### Finding the thickness of a hydrogen-capped film with (110) faces at which Ge (diamond) has the ionisation energy we want

The goal is an ionisation energy of 4.9 eV for Ge (diamond), within 0.1 eV. We look for the thickness of a hydrogen-capped film with (110) faces that gives it. The runs use PBEsol in VASP 6.6.1. Nothing between the listed points is computed. The available settings are 4, 6, 8 and 10 Å.

The first run is at 10 Å. It gives 4.3 eV. At the extreme setting used first, the computed value is too low. The remaining settings lie on a single side, and 6 Å is taken next. It gives 4.6 eV.

We moved toward the target but stopped short. The next run is at 4 Å, further on. That gives 4.9 eV. That result falls inside the tolerance. The search ends here, with three runs in total.